Finding the strain along [1-100] under uniaxial stress that gives HgO (P3_221) a wanted density

The task: find the strain along [1-100] under uniaxial stress at which HgO (P3_221) has a density of 10.91 g/cm³, to within 0.01 g/cm³. Each run is an r2SCAN+D3(BJ)-ATM calculation in the unnamed plane-wave code. The choice is limited to -0.75, 0, +0.75 and +1.5 %, the only settings at which runs can be made.

A first run at 0 % gives 10.94 g/cm³. Because stretching a crystal usually lowers its density, a value that is too high points to +0.75 %. That run gives 10.91 g/cm³. That is close enough to 10.91 g/cm³, so we stop.